Locating the pressure at which SrTe (rock salt) attains a required volume per atom

Using ABINIT with PBEsol, we determined which pressure brings the volume per atom of SrTe (rock salt) to 34.22 Å³, allowing a deviation of 0.09 Å³. Runs are available at 0, 0.5, 1 and 2 GPa and at no other settings.

The initial setting of 0 GPa results in 36.05 Å³. The current value is too high. As pressure lowers the volume per atom, the appropriate next setting is 1 GPa, and this yields 35.11 Å³. From the last two runs, a linear estimate puts the target at approximately 1.95 GPa. At 2 GPa, the closest available setting, the value is 34.28 Å³. With the target of 34.22 Å³ now matched within the tolerance, the search ends after three runs.